Among 14 crystals of space group I-42m, we seek one with a minimum direct gap of 2.06 eV (within 0.10 eV). Candidates are calculated singly, with LDA in GPAW, until one meets this. The calculations use structures that had previously been relaxed with PBEsol. The candidates, with their known mean atomic mass, are listed in the following table.

```
candidate   mean atomic mass (u)
AlCd2AuTe4                   120
NaLaTi2O6                     35
AlCd2CuTe4                   103
AlCd2AgTe4                   109
LiLaTi2O6                     34
Rb2KNbO8                      36
MgZn3O4                       36
LiAlCd2Te4                    96
HfCu2HgS4                     79
LaYAl2O6                      38
B4Sb2AsP                      49
CsLuSn2O6                     64
CaLi2SiO4                     18
TiCu2HgS4                     63
```

Since earlier results for crystals of space group I-42m show the minimum direct gap mostly to be smaller when the mean atomic mass is higher, the candidates are chosen with this in mind.

1. The search begins with TiCu2HgS4, for which the calculation gives 0.46 eV.
2. As the result lies below the target, the next choice is LiLaTi2O6, with a lower mean atomic mass of 34 u. It gives 2.09 eV.

This crystal meets the requirement, and the search is complete.